Using SIESTA with PBE+D3, we calculate the band gap of 14 crystals of space group R3m one at a time, until one reaches 0.441 eV within 0.080 eV. Geometries were relaxed with PBE before the runs reported here. Known values of mean atomic mass for all candidates:

| candidate | mean atomic mass (u) |
|---|---|
| Ga3In4As7 | 85.21 |
| Ga5As3P2 | 63.53 |
| NaLaSeO | 64.22 |
| Al4BiSbAs2 | 73.56 |
| Al2Ga2InSb5 | 91.70 |
| ZnAlInO4 | 38.74 |
| Al2In3SbAs4 | 81.99 |
| Ga3In4P7 | 63.23 |
| Zn2AlGaIn2O8 | 41.79 |
| Ga3In4Sb7 | 108.63 |
| AlInCdO4 | 45.46 |
| MgZn2CdO4 | 41.43 |
| Zn2TeS | 72.60 |
| Al5As4P | 46.56 |

For crystals of space group R3m, earlier results mostly pair a higher mean atomic mass with a smaller band gap. Candidates are picked with this in mind.

The first candidate is Al2In3SbAs4, with a band gap of 0.000 eV. Since the result falls short, the next pick has a lower mean atomic mass: Zn2TeS at 72.60 u, yielding 0.492 eV. The search is therefore over: this crystal meets 0.441 eV.